We want to find the biaxial strain in the (001) plane at which Si2GeN4 (P2_1/m) has a volume per atom of 11.147 Å³, give or take 0.030 Å³. To find it, we run PBE calculations in Quantum ESPRESSO 7.5. The available settings are limited to -2, -1, 0, +1 and +2 %.

We start at 0 % and get 11.298 Å³.

Our current value is too high, and stretching a crystal usually gives it more volume. The search therefore moves to -1 %, which gives 11.153 Å³.

This lies within the tolerance around the target of 11.147 Å³, and the search stops after two runs.